## Tuning the transverse speed of sound of Co4Rh (Immm) by share of Co replaced by Ni

This search looks for the share of Co replaced by Ni that brings the transverse speed of sound of Co4Rh (Immm) to 3.318 km/s. A deviation of up to 0.008 km/s is accepted. All runs use MACE-MPA-0 in MACE. Runs were possible only at the settings 25, 50, 75 and 100 %.

At 75 %, the calculation yields 3.271 km/s. The value is too low. A single run cannot show the trend, so we also run at 50 %. That gives 3.283 km/s.

The last step went the right way but not far enough. The next run is at 25 %, further on. It gives 3.319 km/s. The result falls within the tolerance. In total, the search took three runs.